### The lattice parameter c of FeC5O5 (C2/c) as a function of pressure, with a search for a target value

The question is which pressure brings the lattice parameter c of FeC5O5 (C2/c) to 8.7506 Å within 0.0400 Å. I calculate this with HSE06+D3 in VASP 6.6.1. The available settings are 0, 2, 4 and 6 GPa, and I have no runs between them.

I start at 0 GPa, which gives 9.3122 Å. So far the result is too high, and pressure usually shortens the lattice parameters. I therefore tried 2 GPa next and got 8.8447 Å. I move further in the same direction to 4 GPa, since the last step was not enough. This gives 8.6258 Å. None of the available settings gives a result within the tolerance. The target of 8.7506 Å sits between the values for 2 GPa and 4 GPa, which are neighbours. Of the two, 2 GPa is closer, at 8.8447 Å. Drawing a straight line between them, I estimate the target at about 2.9 GPa.